## Screening crystals that contain magnesium for a target formation energy

Target formation energy -0.693 eV/atom, tolerance 0.060 eV/atom, among 10 crystals that contain magnesium. Calculations one candidate at a time, MACE-MPA-0 in MACE. The mean atomic mass is already known for each candidate:

| candidate | mean atomic mass (u) |
|---|---|
| MgGaInSnN4 (Pm) | 47.95 |
| MgSeO4 (Cmcm) | 27.88 |
| MgZnCu2O4 (Pm) | 35.10 |
| Mg2Zn2SeS3 (P3m1) | 44.32 |
| Li4Mg3Hg (Im-3m) | 37.66 |
| Mg2SeS (R-3m) | 39.91 |
| LaMgAlO4 (I4mm) | 36.31 |
| MgCo2CuN (P4/mmm) | 43.94 |
| MgCd2HgS4 (P1) | 72.24 |
| Mg3Zn5SeS7 (P3m1) | 43.95 |

Guide for the search: in crystals that contain magnesium, earlier results pair a higher mean atomic mass mostly with a higher formation energy. First run on MgSeO4: -1.585 eV/atom. Being below the target, this result points to a crystal with a higher mean atomic mass. Mg2SeS, whose mean atomic mass is 39.91 u, gives -1.323 eV/atom. A straight line through the last two results puts the target at a mean atomic mass of about 68.84 u. Nearest among those left: MgCd2HgS4 (72.24 u), giving -0.711 eV/atom. That matches the target within tolerance. The search ends with this crystal.